One at a time, 12 crystals that contain tin are calculated with r2SCAN in GPAW until one shows a maximum atomic spin moment of 1.5 μB, within 0.1 μB. The table below summarises the volume per atom of the candidates, known from earlier calculations.

```
candidate           volume per atom (Å³)
MnPd2Sn (Heusler)                 16.400
FeSnPb (Ima2)                     21.385
Sr2RuSnO6 (I4/m)                  12.783
NiSnO3 (R-3)                      11.079
VRh2Sn (I4/mmm)                   15.369
MnCu2SnTe4 (I-42m)                29.274
TiCo2Sn (Heusler)                 13.905
Sr2RuSnO6 (C2/m)                  12.749
MnCu2SnSe4 (I-42m)                23.758
MnCo2Sn (Heusler)                 13.225
FeSn2 (I4/mcm)                    19.394
SrMnSn (P4/nmm)                   28.012
```

Since earlier results for crystals that contain tin show a larger volume per atom mostly going with a larger maximum atomic spin moment, the candidates are chosen accordingly.

First comes MnCu2SnSe4, with a maximum atomic spin moment of 4.2 μB.

Since the result is too high, the next candidate has a smaller volume per atom. This is Sr2RuSnO6 (C2/m), at 12.749 Å³, and it gives 1.5 μB.

Since this is within the tolerance of the target value, this crystal is the one that was looked for, found after two runs.